**The minimum direct gap of SrSn2PbO6 (I-42m) as a function of strain along [110] under uniaxial stress: work so far**

For SrSn2PbO6 (I-42m), the task is to tune the strain along [110] under uniaxial stress until the minimum direct gap is 1.77 eV, within 0.01 eV. Each setting is calculated with PBE in GPAW 26.7.0. The calculations can be done at -1.5, -1, -0.5 and 0 % and at no other settings.

At 0 %, the starting point, the result is 1.74 eV. The first run already used the setting at the end of the range, and its value came out too low. Only settings on one side remain, so the next run used -0.5 %, which gave 1.77 eV. That meets the target of 1.77 eV within the tolerance, which ends the search after two runs.